10 crystals that contain sulfur are candidates. Goal: mean nearest-neighbour distance 2.31 Å within 0.01 Å. The mean nearest-neighbour distance of each is computed in turn with PBE in CP2K 2026.2. The table lists the mean atomic mass of each candidate, known beforehand.

<table>
<tr><th>candidate</th><th>structure</th><th>mean atomic mass (u)</th></tr>
<tr><td>ZrTiS4</td><td>P2_12_12</td><td>44.56</td></tr>
<tr><td>Ti2FeSe2S2</td><td>C2/m</td><td>53.38</td></tr>
<tr><td>NaTaS3</td><td>cubic perovskite</td><td>60.02</td></tr>
<tr><td>Nb2ZnCdS7</td><td>C2</td><td>53.46</td></tr>
<tr><td>NbIrS</td><td>Pmn2_1</td><td>105.73</td></tr>
<tr><td>Cd2SeSO8</td><td>Amm2</td><td>38.65</td></tr>
<tr><td>V2S5</td><td>Cmmm</td><td>37.45</td></tr>
<tr><td>LuS</td><td>zinc blende</td><td>103.52</td></tr>
<tr><td>MgZnCd2TeS3</td><td>Pm</td><td>67.29</td></tr>
<tr><td>YCu2PS2</td><td>I4/mmm</td><td>51.85</td></tr>
</table>

The choice relies on earlier results for crystals that contain sulfur: where the mean atomic mass is higher, the mean nearest-neighbour distance is mostly larger.

First candidate: NaTaS3. Its mean nearest-neighbour distance is 2.61 Å. A candidate with a lower mean atomic mass should bring the value down. The next one is V2S5, whose mean atomic mass is 37.45 u, and it gives 2.27 Å. By a linear estimate from the last two results, the target lies at about 40.11 u in mean atomic mass. Next is Cd2SeSO8 (38.65 u): 1.71 Å. Against the rule of thumb, Cd2SeSO8 lies further from the target. So mean atomic mass does not decide alone. The search goes on. To bring the value up, a candidate with a higher mean atomic mass is needed. Nb2ZnCdS7, whose mean atomic mass is 53.46 u, gives 2.31 Å. This crystal is the one sought. Search complete.